In this exercise we ask at which pressure the volume per atom of ZnCdF4 (Cmmm) reaches 12.6 Å³, within 0.1 Å³. We answer it with PBEsol+D3 calculations in SIESTA 5.4.2. Only the settings 0, 3, 6, 9 and 12 GPa are open to us, so we work with these.

Our first try is at 0 GPa, and it comes out at 13.2 Å³. So far the result is too high. Here it helps that pressure lowers the volume per atom. Following that, we move to 6 GPa, which gives 12.6 Å³. We are within the tolerance now, and the search stops.